The question here is which biaxial strain in the (0001) plane brings the volume per atom of AlBSb2 (R3m) to 24.40 Å³, within 0.04 Å³. We answer it with vdW-DF-C09 calculations in SIESTA. Runs are possible at -1, -0.5, 0, +0.5 and +1 %, and at no other settings.

A first calculation at 0 % yields 24.01 Å³. Physics gives a clear hint here, since stretching a crystal usually gives it more volume. As the value so far is too low, the next step is +0.5 %, which yields 24.20 Å³.

A straight line through the last two runs reaches the target at about +1.03 %. The nearest available setting is +1 %, which gives 24.39 Å³. That is close enough, and the search ends.